Which biaxial strain in the (001) plane brings the minimum direct gap of TiCoSb (half-Heusler) to 1.834 eV, within 0.002 eV, was established by successive AM05 calculations with SIESTA. The atomic positions and cell shapes had been optimized beforehand with PBEsol. Only the settings -0.75, 0, +0.75 and +1.5 % can be examined, as the runs are restricted to these values.

At 0 %, the initial run yields 1.828 eV. The value is too low, but the direction of the required change is not yet known. A calculation at +0.75 % gives 1.785 eV. Reversing direction, the calculation at -0.75 % gives 1.834 eV. This is close enough to the target of 1.834 eV, and the search ended after three runs.